Matching a target substitution energy among gallium-doped crystals

This search uses PET-OMAD-S in UPET to calculate the substitution energy of 9 gallium-doped crystals, one at a time, until one comes to 0.353 eV within 0.080 eV.

For every candidate, earlier calculations provide the change in volume per atom, listed below.

| candidate | crystal structure | defect | change in volume (%) |
|---|---|---|---|
| Cu2ZnSnS4 | I-42m | Ga-doped, cell of 32 atoms | -1.714 |
| MgZn2S3 | P3m1 | Ga-doped, +1% biaxial strain in the (0001) plane, cell of 24 atoms | 0.681 |
| Cd3Se2S | P-3m1 | Ga-doped, cell of 24 atoms | -1.098 |
| Al3Pd2 | P-3m1 | Ga-doped, cell of 30 atoms | 0.090 |
| CdHg3Se4 | P-42m | Ga-doped, −0.5% biaxial strain in the (001) plane, cell of 32 atoms | -0.680 |
| HfSiC2 | R3m | Ga-doped, cell of 28 atoms | 1.109 |
| MgAlAu2 | P6_3/mmc | Ga-doped, cell of 32 atoms | 0.150 |
| LaNi2SiSn | I4mm | Ga-doped, cell of 25 atoms | 1.018 |
| ZrHfCu2Si4 | P4mm | Ga-doped, cell of 32 atoms | 0.429 |

In earlier results for gallium-doped crystals, a higher substitution energy mostly came with a larger change in volume per atom, so the change in volume per atom serves as a guide. We start with Ga-doped ZrHfCu2Si4. Its substitution energy comes out at 0.494 eV. Above target. Next is Ga-doped MgAlAu2, chosen for its smaller change in volume per atom (0.150 %), and it gives 0.313 eV. That matches 0.353 eV closely enough, so this crystal is the one.